# Tuning the in-plane stress of Co (fcc) by biaxial strain in the (001) plane

At what biaxial strain in the (001) plane does the in-plane stress of Co (fcc) reach -2.8 GPa, within 0.5 GPa? To be settled by PET-OMat-S calculations in UPET. We are restricted to -2.4, -1.2, +1.2 and +2.4 %. Any other setting cannot be run.

The first calculation, at +1.2 %, comes out at 2.6 GPa. The result is too high, and more stretching needs more tensile stress. Moved to -2.4 % accordingly, which gives -6.2 GPa. A straight line through the last two runs reaches the target at about -1.0 %. Nearest available setting is -1.2 %, which gives -3.0 GPa. This is close enough to -2.8 GPa, so the search ends here, after three runs.